## A target maximum atomic spin moment among crystals of three elements

One at a time, 10 crystals of three elements are calculated with r2SCAN+D3(BJ) in the unnamed plane-wave code until one has a maximum atomic spin moment of 0.58 μB, within 0.09 μB. Each candidate has a known volume per atom from earlier calculations. They are as follows.

| candidate | structure | volume per atom (Å³) |
|---|---|---|
| Nb3ReSe8 | Cm | 21.48 |
| VClO | Pmmn | 16.32 |
| TiReS4 | P-6m2 | 18.33 |
| Nd2Hf2O7 | Fd-3m | 13.58 |
| V3GeS8 | Immm | 18.24 |
| YV3O6 | R3 | 10.73 |
| VMoO5 | P4/n | 12.84 |
| Sm2Hf2O7 | Fd-3m | 13.35 |
| VSnS4 | C2/m | 20.52 |
| V3ReS8 | Pmm2 | 17.25 |

In earlier results for crystals of three elements, the maximum atomic spin moment was mostly smaller where the volume per atom was larger. This rule, limited to crystals of three elements, informs the selection.

1. V3GeS8 is calculated first and gives 1.43 μB.
2. That is too high, so next comes a crystal with a larger volume per atom: Nb3ReSe8, at 21.48 Å³. It gives 0.54 μB.

That result meets the target of 0.58 μB, and the search stops after two runs.